Finding the pressure that gives Hf5CuSn3 (P6_3/mcm) a wanted lattice parameter a

At which pressure does the lattice parameter a of Hf5CuSn3 (P6_3/mcm) reach 8.50 Å, within 0.01 Å? This is answered with r2SCAN calculations in the unnamed plane-wave code. The calculations are limited to 0, 2, 4 and 8 GPa, and no other settings are possible.

The first run, at 4 GPa, gives 8.46 Å. The value so far is too low. Since pressure usually shortens the lattice parameters, the next setting should lie on the side that corrects this, so the next run uses 0 GPa. It gives 8.54 Å. From the last two results, a straight line meets the target at roughly 2.0 GPa. The run at 2 GPa, the closest available, gives 8.50 Å. With this, the target 8.50 Å is met within the tolerance. The search is complete.